Using GLLB-SC in GPAW, the band gap of 11 crystals that contain selenium is calculated one candidate at a time until one lies within 0.07 eV of 1.46 eV. The geometries were taken from an earlier relaxation with PBEsol. The mean atomic mass of each candidate is already known and is listed below.

```
candidate          mean atomic mass (u)
SnPb4Se4S (C2/m)                 129.55
ZrCdAu6Se6 (R3)                  132.81
MgPbSe2 (R-3m)                    97.36
BaTeSe (Fmmm)                    114.63
ZnSe2 (Pa-3)                      74.44
FeSe2 (Pnnm)                      71.26
Pb4TeSe2S (C2/m)                 143.30
MgCd2SeS2 (I-4m2)                 65.37
Zn3Se2S (P3m1)                    64.36
ZnCd5TeSe5 (Cm)                   95.82
CdSe2 (Pa-3)                      90.12
```

Among crystals that contain selenium, a higher mean atomic mass has mostly gone with a smaller band gap in earlier results, and the search uses this as a guide.

A first calculation for SnPb4Se4S gives 0.40 eV.

The result falls short of the target. The next candidate therefore has a lower mean atomic mass: CdSe2 (90.12 u), which gives 1.33 eV.

The value is too low, so we turn to ZnSe2, whose mean atomic mass is lower at 74.44 u. Its result is 1.43 eV.

This crystal meets the target of 1.46 eV within the tolerance, and the search stops.